The aim is to find the share of Ge replaced by Sn at which the band gap of GeC (single layer) reaches 1.9 eV, within 0.1 eV. This is determined by calculations with PBE+D3(BJ) in VASP. The setting can take only the values 0, 25, 50, 75 and 100 %, and no others are available for calculation.

The search begins at 50 %, where the result is 1.5 eV. This value is too low, and a single run does not show which way to go. A second run is therefore made at 100 %, giving 0.9 eV.

The straight line through the two most recent points crosses the target at about 17 %. A run at 25 %, the nearest available setting, gives 1.9 eV. This satisfies the tolerance. In total the search comprised three runs.

A complete list of the runs, in the order in which they were made, is given in the table below.

```
share replaced (%)  band gap (eV)
50                            1.5
100                           0.9
25                            1.9
```